The aim was to find the pressure that brings the mean nearest-neighbour distance of Al2Au (antifluorite) to 2.572 Å, within 0.003 Å. The calculations used MACE-MPA-0 in MACE. Calculations are available only at 0, 2.5, 5, 7.5 and 10 GPa.

The first run, at 0 GPa, gave 2.624 Å.

So far the result is too high. It is known that pressure usually brings the atoms closer together. The search therefore moves to 5 GPa. There the value is 2.588 Å.

Drawing a straight line through the last two results gives about 7.2 GPa for the target. The closest setting available, 7.5 GPa, gave 2.573 Å.

This meets the tolerance. In total, the search required three runs.